Which of 9 crystals of the CsCl type reaches a shear modulus of 126.77 GPa, within 4.00 GPa? Each candidate is calculated in turn with LDA in Quantum ESPRESSO 7.5. The table below lists the mean nearest-neighbour distance of every candidate, taken from earlier calculations.

| candidate | mean nearest-neighbour distance (Å) |
|---|---|
| AlCo | 2.42 |
| KCl | 3.14 |
| AlRu | 2.56 |
| TiRu | 2.62 |
| LaIn | 3.34 |
| AlRh | 2.56 |
| CuRu | 2.50 |
| AlIr | 2.57 |
| AlPd | 2.61 |

Earlier results for crystals of the CsCl type show that those with a larger mean nearest-neighbour distance mostly have a lower shear modulus. The choice of candidate follows this rule.

First, TiRu is calculated, giving 118.75 GPa. The result is too low, which points to a smaller mean nearest-neighbour distance. The next candidate is therefore AlRu, with a mean nearest-neighbour distance of 2.56 Å, and it gives 120.08 GPa. This result is too low, so a crystal with a smaller mean nearest-neighbour distance is taken next: CuRu, with a mean nearest-neighbour distance of 2.50 Å. It gives 82.15 GPa. The rule of thumb fails for CuRu, whose result moved away from the target, so more than the mean nearest-neighbour distance is at work. The search goes on. Since the result is too low, AlCo is taken next, with its smaller mean nearest-neighbour distance of 2.42 Å. It gives 126.21 GPa. The search ends with AlCo, whose value of 126.21 GPa meets the target, after four runs.